Candidate crystals that contain lutetium for a prescribed band gap

The question is which of 12 crystals that contain lutetium has a band gap of 2.92 eV, to within 0.20 eV. Candidates are calculated one after the other with PW91 in SIESTA 5.4.2. Before these calculations, all structures had been relaxed with PBE. The following table gives the known mean atomic mass of each candidate.

```
candidate,structure,mean atomic mass (u)
KLuTeSe,Pmm2,105.16
BaCaLuAsO6,F-43m,52.33
SrLu2SnO6,R32,65.23
LuGaO3,I4/mcm,58.54
Lu2Si2O7,C2/m,47.10
LaLuY2O6,P3m1,58.77
LuSc2AlO6,R3,38.79
CaLu2ZrCu4,R-3m,91.93
LuInCu2,Heusler,104.22
CsLuTeSe,Pmm2,128.61
Lu2MgSe4,spinel,98.59
LaLuAl2O6,P-3m1,46.38
```

For crystals that contain lutetium, the band gap has mostly decreased as the mean atomic mass increased in earlier results. The choice of the next candidate follows this pattern. The first candidate is CsLuTeSe. Its band gap comes out as 1.56 eV. Too low a value calls for a lower mean atomic mass. The candidate LuInCu2, with 104.22 u, is calculated next and gives 0.00 eV. The rule of thumb fails for LuInCu2, whose result lies further from the target. Other factors besides the mean atomic mass must play a role. The search proceeds. Since the result is too low, a candidate with a lower mean atomic mass is chosen. BaCaLuAsO6 has a mean atomic mass of 52.33 u and gives 2.88 eV. This crystal is therefore the one sought, and the search ends.